## Picking from crystals of space group P2 by density

Search among 15 crystals of space group P2 for a density of 5.79 g/cm³, tolerance 0.08 g/cm³. Each candidate run separately with PBE in SIESTA 5.4.2.

Table of candidates with their known mean atomic mass:

```
candidate   mean atomic mass (u)
LaYTa2O8                    59.8
HfSiGeO6                    41.7
SiGe2SnO8                   35.0
ZrHf2GeO8                   54.1
ZnCuW2O8                    52.0
InCuW2O8                    56.2
ZrHf2TiO8                   52.0
GeSn3O8                     46.4
HfNbSi2O8                   38.0
NbVWSi6                     55.1
MgCdW2O8                    52.7
ZrHfGe2O8                   45.2
LuTa2AlO8                   57.7
Y2TaNbO8                    48.3
ZrHfTiWSi8                  60.5
```

We pick using a trend seen before in crystals of space group P2. Those with a higher mean atomic mass mostly have a higher density. The trend is not assumed beyond crystals of space group P2.

First calculation, InCuW2O8: 7.70 g/cm³. The value is too high. With a lower mean atomic mass of 45.2 u, ZrHfGe2O8 is next and gives 5.84 g/cm³. This crystal is the one we wanted. Search done after two runs.